The task is to find which of 10 films with (001) faces has a maximum atomic spin moment of 0.6 μB, within 0.1 μB. We calculate the maximum atomic spin moment for one candidate at a time with r2SCAN in the unnamed code.

Here are the mean nearest-neighbour distances of the candidates, all from earlier calculations.

```
candidate	crystal structure	film	mean nearest-neighbour distance (Å)
FeNi(001)	Pmma	4.3 Å	2.4042
Fe2Ag3(001)	–	10 Å, Fe at the surface	2.7769
Sr2CrO4(001)	I4/mmm	12.5 Å	2.1000
Mg4VO5(001)	I4/m	6.4 Å	2.0889
Ni(001)	fcc	5.3 Å	2.4212
NbNiO4(001)	P2/c	7.5 Å	1.8624
Ba2CuP2O8(001)	C2/m	13.2 Å	1.7344
Al3Fe4(001)	–	10 Å, Al at the surface	2.4675
Co3Ni2Pt(001)	I4_1/amd	15.8 Å	2.4845
ZrTiCu(001)	–	11 Å, Ti at the surface	2.7003
```

Earlier results for films with (001) faces show that those with a larger mean nearest-neighbour distance mostly have a larger maximum atomic spin moment. We use this to guide the choice.

1. For ZrTiCu(001), the first crystal we try, the result is 1.1 μB.
2. To bring the result down, we choose Co3Ni2Pt(001), whose mean nearest-neighbour distance of 2.4845 Å is smaller. Its result is 2.2 μB.
3. The result for Co3Ni2Pt(001) breaks the rule of thumb, a reminder that the mean nearest-neighbour distance is not the only factor. The search continues. We are above the target. The next crystal, NbNiO4(001), has a smaller mean nearest-neighbour distance (1.8624 Å) and gives 0.9 μB.
4. That is too high, so we move to a crystal with a smaller mean nearest-neighbour distance: Ba2CuP2O8(001), at 1.7344 Å. It gives 0.7 μB.

This crystal meets the target of 0.6 μB within the tolerance, so we stop after four runs.